Among 14 crystals of space group R3m, we seek one whose minimum optical phonon frequency equals 26.3 cm⁻¹ within 3.0 cm⁻¹, evaluating the candidates one after another with PET-OMAD-S in UPET 0.3.1.

The following table collects the mean atomic mass, which is known in advance for all candidates.

```
candidate,mean atomic mass (u)
GaInB2N4,32.77
In2B3N5,33.21
ScInN2,46.95
TaZnSb2,122.46
Al3GaSb2As2,68.00
GePbTeSe,121.60
Y2ScInN4,49.20
Zn3Cd2Te3Se2,96.17
MgTe,75.95
Tl3SbSe3,138.83
Ga5AsP2N2,51.35
CdSnSeS,85.54
BaSrAsI,106.69
GaBAs2,57.59
```

The choice of candidates was guided by earlier results for crystals of space group R3m, in which a higher mean atomic mass mostly came with a lower minimum optical phonon frequency.

The first candidate is Y2ScInN4, whose minimum optical phonon frequency comes out as 93.1 cm⁻¹. The result is above the target, so Tl3SbSe3, with a higher mean atomic mass of 138.83 u, is calculated next and gives 28.3 cm⁻¹. That places it within the tolerance, and the search concludes after two runs.